The task is to pick, from 13 crystals of space group P2/m, the one whose longitudinal speed of sound is 3.2 km/s within 0.2 km/s. We work through the candidates one by one, using SevenNet-l3i5 in SevenNet. From earlier calculations, we already know the mean nearest-neighbour distance of each candidate. They are listed here.

| candidate | mean nearest-neighbour distance (Å) |
|---|---|
| CoNi2Pd | 2.56 |
| MnCoB8 | 1.78 |
| CuAgAu2Sn4 | 2.79 |
| Al7Co3Ni2Pt2 | 2.48 |
| Co3Ni4Cu | 2.46 |
| HfZn4SnO8 | 1.98 |
| FeRuS4 | 2.23 |
| GaInTeSe | 2.85 |
| CoNi2IrSi8 | 2.33 |
| YScAl2N4 | 2.15 |
| Zr6HfTiN8 | 2.26 |
| CoNi2WSi8 | 2.34 |
| Co3Ni5 | 2.46 |

For crystals of space group P2/m, earlier results suggest that a larger mean nearest-neighbour distance usually goes with a lower longitudinal speed of sound. This helps us decide which candidate to try.

To begin, we take Co3Ni4Cu, which gives 6.0 km/s. The result is above the target. Following the rule of thumb, we move to a larger mean nearest-neighbour distance and choose GaInTeSe (2.85 Å), which gives 3.1 km/s. We are now close enough to the target of 3.2 km/s, and this crystal is the one we wanted.